**Finding the right biaxial strain in the (010) plane for the volume per atom of Si5Ge6Sn (C2)**

In this part we want to find the biaxial strain in the (010) plane at which the volume per atom of Si5Ge6Sn (C2) reaches 22.806 Å³, within 0.050 Å³. To answer this we ran calculations with PBEsol in the unnamed plane-wave code. The calculations could be done at -2, -1, 0, +1 and +2 % only.

At -2 %, the result is 21.743 Å³. Our current value is too low. From physics we expect that stretching a crystal usually gives it more volume. Following that, we chose 0 %, and it gave 22.292 Å³. From a straight line through the last two runs we expect the target at about +1.9 %. The nearest setting is +2 %, giving 22.825 Å³. That lies within the tolerance of the target, so no more runs are needed.